# Controlling the lattice parameter a of Co3Ni5B4 (Amm2) through the pressure

To determine the pressure at which Co3Ni5B4 (Amm2) attains a lattice parameter a of 4.188 Å, within 0.002 Å, a series of PBE calculations was carried out in VASP. Only the settings 0, 2, 4, 6 and 8 GPa can be examined, as the runs are restricted to these values.

At 0 GPa, the initial run yields 4.236 Å. Because pressure usually shortens the lattice parameters, a result that is too high points to the side of the range where 2 GPa lies, and the run at that setting gave 4.223 Å. The straight line connecting the two latest results crosses the target at about 7.4 GPa, and the nearest available choice, 8 GPa, gives 4.187 Å. That result falls within the tolerance, which brought the search to an end.

The runs described above are listed in the following table in the order in which they were carried out.

```
pressure (GPa)  a (Å)
0               4.236
2               4.223
8               4.187
```